## Matching a desired electron affinity within films that contain platinum

Calculations with HSE06@PBE in GPAW 26.7.0 were performed for one candidate at a time, in order to identify among 8 films that contain platinum one whose electron affinity is 1.897 eV, within 0.200 eV. Prior to these calculations, the structures were relaxed with PBEsol. The band gap of each candidate, as known from earlier calculations, is listed in the following table.

```
candidate       crystal structure                     film  band gap (eV)
PdPtSe4(010)               P2_1/c                   11.8 Å            0.7
Rb4PdPtC4(010)               C2/m                    5.3 Å            1.5
Pt2GeCO2(010)                  Pc                   10.8 Å            0.9
K2PtC2(11-20)                   –   10 Å, K at the surface            1.5
CsKPtC2(11-20)                  –  10 Å, Cs at the surface            1.7
Cs2PtC2(11-20)              P-3m1                   11.2 Å            1.7
Pt3SeS2(101)                    –   9 Å, Se at the surface            0.9
K4PdPt(11-20)                R-3m                   10.7 Å            1.2
```

In the search, use was made of the tendency, seen in earlier results for films that contain platinum, of a larger band gap to go mostly with a smaller electron affinity.

First, CsKPtC2(11-20) was calculated, yielding an electron affinity of 0.906 eV.

A crystal with a smaller band gap was needed after this low value, and Rb4PdPtC4(010), at 1.5 eV, was calculated, giving 0.670 eV.

For Rb4PdPtC4(010), the value departed from the target, showing that the band gap is not all that matters. The search went on. A crystal with a smaller band gap was needed after this low value, and K4PdPt(11-20), at 1.2 eV, was calculated, giving 1.981 eV.

This crystal is thus the one that was looked for, and no further candidates were calculated.